Among 14 crystals that contain silver, the crystal with a volume per atom of 35.537 Å³, within 0.800 Å³, was searched for by calculating candidates individually with r2SCAN in the unnamed code.

The mean atomic mass of every candidate is known in advance and is given in the following table.

<table>
<tr><th>candidate</th><th>mean atomic mass (u)</th></tr>
<tr><td>AgI (wurtzite)</td><td>117</td></tr>
<tr><td>AgO (zinc blende)</td><td>62</td></tr>
<tr><td>RbAgBr2 (R-3m)</td><td>88</td></tr>
<tr><td>KAgF2 (R-3m)</td><td>46</td></tr>
<tr><td>Ag2BrCl (R-3m)</td><td>83</td></tr>
<tr><td>Ag2HgSiSe4 (I-4)</td><td>95</td></tr>
<tr><td>TlAgS2 (P-4m2)</td><td>94</td></tr>
<tr><td>RbAgBr2 (P4/mmm)</td><td>88</td></tr>
<tr><td>BeNiAg3 (cubic perovskite)</td><td>78</td></tr>
<tr><td>AgRh (WC type)</td><td>105</td></tr>
<tr><td>AgI (zinc blende)</td><td>117</td></tr>
<tr><td>AgCl (rock salt)</td><td>72</td></tr>
<tr><td>BaAg2As2 (I4/mmm)</td><td>101</td></tr>
<tr><td>ScAgTe2 (R-3m)</td><td>102</td></tr>
</table>

For crystals that contain silver, previous calculations indicate that those with a higher mean atomic mass mostly also have a larger volume per atom, and the next candidate was chosen on this basis.

Ag2BrCl was calculated first, with a volume per atom of 22.751 Å³. The result lies below the target. The next candidate, AgI (wurtzite), has a higher mean atomic mass (117 u) and gave 35.589 Å³. As the value lies within the tolerance, this is the crystal sought, found after two runs.